The task is to find which of 15 crystals of space group P6/mmm has a density of 7.35 g/cm³, within 0.30 g/cm³. We calculate the density one candidate at a time with PBEsol in GPAW 26.7.0. The table below lists the known mean atomic mass of each candidate.

| candidate | mean atomic mass (u) |
|---|---|
| SrPd5 | 103.3 |
| In | 114.8 |
| NbSi2 | 49.7 |
| LaLuIr6B4 | 125.9 |
| TlAs2 | 118.1 |
| CuSn | 91.1 |
| NaLaCu10 | 66.4 |
| KAu5 | 170.7 |
| Si2Sn | 58.3 |
| Hf4Sn3 | 152.9 |
| NaAu5 | 168.0 |
| AlCo | 43.0 |
| CaNi5 | 55.6 |
| FePdSn2 | 99.9 |
| RbAu5 | 178.4 |

Among crystals of space group P6/mmm, those with a higher mean atomic mass mostly have a higher density, according to earlier results. We use this to choose the next candidate.

The search begins with TlAs2. Its density comes out at 8.94 g/cm³.

Above target. Next comes CuSn, with a lower mean atomic mass (91.1 u), and the result is 8.07 g/cm³.

Fitting a straight line to the last two points gives a mean atomic mass of roughly 68.8 u. Of the remaining crystals, NaLaCu10 comes closest at 66.4 u. It yields 7.50 g/cm³.

The result lies within the tolerance, so this is the crystal we look for, found after three runs.